Calculations with PBE in VASP 6.6.1 are used to find at which biaxial strain in the (001) plane the band gap of NaBF4 (Cmcm) comes to 7.887 eV, within 0.009 eV. Runs are possible only at -1, 0, +1 and +2 %.

The search begins at 0 %, which gives 7.827 eV. The result falls short of the target. With one point the direction is unknown, so we try +2 %, which gives 7.709 eV. A straight line through the last two runs reaches the target at about −1.0 %. The nearest available setting is −1 %. It gives 7.889 eV. This is within the tolerance, so the search ends.